Finding the biaxial strain in the (001) plane that gives TiN (rock salt) the wanted volume per atom

We look for the biaxial strain in the (001) plane at which TiN (rock salt) has a volume per atom of 9.387 Å³, within 0.020 Å³, and run GFN1-xTB calculations in tblite 0.8.0 to find it. The workflow accepts only -1, 0, +1 and +2 % as settings, so the answer has to come from this list.

At 0 %, the first calculation yields 9.175 Å³. So far the result is too low. We know that stretching a crystal usually gives it more volume, so the next run uses +1 % and gives 9.277 Å³. The linear estimate from the last two runs points to about +2.1 %, so we run the nearest setting, +2 %, and get 9.380 Å³. The result falls within the tolerance, and we stop after three runs.